The electron affinity of 11 films with (11-20) faces that contain oxygen is calculated one by one with LDA (CP2K 2026.2) until one reaches 1.91 eV within 0.20 eV. Earlier calculations give the following band gap for the candidates.

```
candidate,crystal structure,film,band gap (eV)
ScZnAlO4(11-20),R3m,6.5 Å,2.661
Y2O3(11-20),P-3m1,7.3 Å,2.814
Mg2Zn5Cd3O10(11-20),–,"8 Å, Mg at the surface",1.079
Zn5Cd3Sn2O10(11-20),–,"8 Å, Sn at the surface",1.342
KScO2(11-20),R-3m,8.0 Å,2.623
LaCuO2(11-20),R-3m,5.8 Å,1.619
MgZn2CdO4(11-20),P3m1,6.5 Å,1.431
LaYO3(11-20),P3m1,5.7 Å,2.500
CdGeO3(11-20),R-3c,7.9 Å,1.069
Zn5Cd3Hg2O10(11-20),–,"8 Å, Hg at the surface",1.027
ZnCdO2(11-20),–,"8 Å, Cd at the surface",0.724
```

Among films with (11-20) faces that contain oxygen, those with a larger band gap have mostly had a smaller electron affinity in earlier results, so the search uses band gap as a guide. Began with ScZnAlO4(11-20), which gives 2.95 eV. Above target. The next candidate, Y2O3(11-20), has a larger band gap of 2.814 eV and returns 1.84 eV. Accepted as the crystal looked for. Total: two runs.